This search seeks the biaxial strain in the (10-10) plane for which AlN (wurtzite) has a maximum zone-centre phonon frequency without LO shift of 721.2 cm⁻¹, with a tolerance of 1.0 cm⁻¹. Each run is a PBEsol calculation performed in the unnamed plane-wave code. Within this study, a crystal can be evaluated at -2.4, -1.6, -0.8 and 0 % only.

A first calculation is made at 0 % and returns 712.4 cm⁻¹. The first run lay at the limit of the available settings, and its value is too low. Of the settings left, -1.6 % is taken next. The result is 731.0 cm⁻¹. A linear estimate from the last two runs places the target near -0.76 %. The closest setting available is -0.8 %, which yields 721.9 cm⁻¹. This value satisfies the tolerance, and the search therefore ends.